Locating a target maximum atomic spin moment for Mn2AlB2 (Cmmm) by scanning the pressure

For Mn2AlB2 (Cmmm), the pressure giving a maximum atomic spin moment of 0.31 μB within 0.01 μB is sought through PBEsol calculations in Quantum ESPRESSO. Within this study, simulations are restricted to 0, 2.5, 5 and 7.5 GPa.

Initially, at 0 GPa, the value is 0.34 μB.

Here the first setting, taken from one end of the range, gave too high a result. Consequently, the search moves to 2.5 GPa, which gives 0.31 μB.

This value is within the tolerance, and the search stops here after two runs.